Our question: at what biaxial strain in the (100) plane does the mean nearest-neighbour distance of Mg2Al3InO8 (Cm) reach 1.9006 Å, within 0.0007 Å? We answer it with PBEsol calculations in VASP 6.6.1. Runs are possible at -2.4, -1.6, -0.8 and 0 %, and at no other setting.

We begin with a run at 0 %. It returns 1.9093 Å. Physics tells us that stretching a crystal usually moves its atoms apart. The value is too high, so we step to -1.6 %. The result is 1.9006 Å. The result lies within the tolerance. The search is over after two runs.